The task is to find, among 11 crystals of three elements, a crystal whose transverse speed of sound is 3.17 km/s, within 0.10 km/s. Each candidate is calculated in turn with PET-OMat-S as implemented in UPET.

Each candidate's mean atomic mass is available beforehand and is shown below.

| candidate | structure | mean atomic mass (u) |
|---|---|---|
| Mg3Te2Se | C222 | 67.85 |
| V2CrRh5 | Imm2 | 83.55 |
| Li2CrTe2 | P-4m2 | 64.22 |
| SrLiAs | P-6m2 | 56.49 |
| MnFe4Co3 | Pm | 56.89 |
| ZrVN2 | P3m1 | 42.55 |
| Zr5SnN8 | F-43m | 49.06 |
| HfVW | Imma | 137.76 |
| RuMoN2 | P6_3/mmc | 56.26 |
| Mg2SeS | P-4m2 | 39.91 |
| Rb2Pt3Se4 | Fmmm | 119.12 |

Earlier results for crystals of three elements show that those with a higher mean atomic mass mostly have a lower transverse speed of sound. This tendency guides the choice among the candidates. A first calculation for HfVW yields 1.93 km/s. With the result below the target, we continue with V2CrRh5, whose mean atomic mass is lower at 83.55 u. It gives 3.13 km/s. With this result, the crystal sought has been found, after two runs in total.